Tuning of Lu2ScAlO6 (I4/m) toward a target volume per atom by means of the pressure

For Lu2ScAlO6 (I4/m), the pressure is sought at which a volume per atom of 10.71 Å³ is obtained, with a tolerance of 0.02 Å³. All runs were carried out with PBEsol in VASP. Runs are possible at 0, 3, 6 and 9 GPa only, and no other settings were considered.

The first calculation, at 0 GPa, gives 10.86 Å³. Because pressure lowers the volume per atom, and the current value is too high, the search was moved to 3 GPa. There, 10.70 Å³ was obtained. The result therefore agrees with the target of 10.71 Å³ within the tolerance, so no further runs were made. In total, two runs were required.